**Which biaxial strain in the (001) plane gives Fe5Co3 (Im-3m) the mean nearest-neighbour distance we want**

Take Fe5Co3 (Im-3m). Which biaxial strain in the (001) plane gives it a mean nearest-neighbour distance of 2.4210 Å, to within 0.0009 Å? We'll find out by running PBEsol in VASP 6.6.1. The choices are -0.8, 0, +0.8 and +1.6 %. Those are the only settings we can run.

First run: 0 %. Result: 2.4266 Å.

Right now we are too high. Here is the physics: stretching a crystal usually moves its atoms apart. That points to -0.8 %. The result is 2.4209 Å.

That is within the tolerance. We stop here.

If we interpolate between the runs, we'd hit exactly 2.4210 Å at about -0.786 %.